Using GPAW 26.7.0 with HSE06@PBE, we go through 13 crystals that contain zinc, one at a time, to find a band gap of 2.6 eV within 0.1 eV. Before these calculations, all structures had been relaxed with PBEsol.

For every candidate, the mean atomic mass is already known and listed here.

```
candidate,mean atomic mass (u)
MgZnSi2N4 (Pc),25.2
MgZn5Te6 (R3),93.1
ZnBeHgTe3 (P3m1),109.6
Mg3ZnSe4 (P-6m2),56.8
MgZnRh4O8 (F-43m),45.0
Mg3Zn2CdS6 (P3m1),42.4
Zn3In2Si3N8 (Pm),38.9
MgZnO2 (Pmm2),30.4
MgZn2CdSe4 (Amm2),72.9
Zn2Al2O5 (P6_3/mmc),29.4
ZnHgSnSe2S2 (C2),86.7
MgZn5O6 (P31m),37.3
MgZnCdO3 (Imm2),41.7
```

For crystals that contain zinc, earlier results suggest a simple guide: a higher mean atomic mass usually comes with a smaller band gap.

For Mg3Zn2CdS6, the first candidate, we obtain 3.0 eV. Since the result is above the target, we pick a crystal with a higher mean atomic mass, namely Mg3ZnSe4 (56.8 u). It gives 1.6 eV. A straight line through the last two results puts the target at a mean atomic mass of about 46.5 u. Of the crystals left, MgZnRh4O8 comes nearest, at 45.0 u, and gives 2.6 eV. With this result within the tolerance, we have found our crystal after three runs in total.